Matching a target band gap within crystals that contain aluminium

Aim: find which of 14 crystals that contain aluminium has a band gap of 1.757 eV, within 0.100 eV. The band gap is calculated with SCAN in VASP, one candidate at a time.

For each candidate, earlier calculations provide the mean nearest-neighbour distance. These values are listed below.

```
candidate           mean nearest-neighbour distance (Å)
GaAlN2 (R-3m)                                    2.0485
AlSb (wurtzite)                                  2.6697
Al2InAs3 (I-4m2)                                 2.4890
AlTlBi2 (P4/mmm)                                 3.3651
AlInP2 (P3m1)                                    2.4104
ZrAl2PbO6 (P4/mmm)                               1.9820
Li2AlAg (F-43m)                                  2.6854
Al2Ga (CdI2 type)                                2.8419
Al2GaInS6 (P-3m1)                                2.4016
Al3Ni2 (P-3m1)                                   2.4155
AlIn5N6 (P-4m2)                                  2.0997
Al3Ga4As6P (R3m)                                 2.4315
AlIn (P4/mmm)                                    3.0478
Sc2AlGaN4 (I-4)                                  1.9611
```

For crystals that contain aluminium, earlier results link mean nearest-neighbour distance and band gap. A larger mean nearest-neighbour distance mostly comes with a smaller band gap. The choice below follows this.

Al2InAs3 is calculated first. The band gap is 1.462 eV. The result is too low. Next is a crystal with a smaller mean nearest-neighbour distance: AlInP2, with 2.4104 Å. It gives 1.752 eV. This crystal meets the target. The search is complete.